The aim was to find, among 13 crystals that contain tungsten, a crystal whose maximum zone-centre phonon frequency without LO shift equals 464.87 cm⁻¹ to within 10.00 cm⁻¹. Each candidate was calculated in turn using rev-vdW-DF2 in CP2K 2026.2. The mean atomic mass of every candidate is known in advance and is given in the following table.

```
candidate  structure  mean atomic mass (u)
WMoTe3Se        P3m1                 123.6
WSnS4           P2/m                  71.8
TaNbW2         F-43m                 160.4
TaW3            Cmmm                 183.1
WMoTe2S2       P-6m2                  99.9
WMoS4          P-6m2                  68.0
WS2         P6_3/mmc                  82.7
AlW             Cmmm                 105.4
WSe3          P4/nmm                 105.2
WC           WC type                  97.9
TiW           P2_1/m                 115.9
WP            I4_1md                 107.4
PtWTe4          P2/m                 148.2
```

In previous work on crystals that contain tungsten, crystals with a higher mean atomic mass were found for the most part to have a lower maximum zone-centre phonon frequency without LO shift. This observation informed the order in which candidates were examined.

WSnS4 was calculated first, with a maximum zone-centre phonon frequency without LO shift of 357.21 cm⁻¹. To raise the value, a candidate with a lower mean atomic mass was selected. WMoS4, with 68.0 u, gave 465.24 cm⁻¹. As the value lies within the tolerance, this is the crystal sought, found after two runs.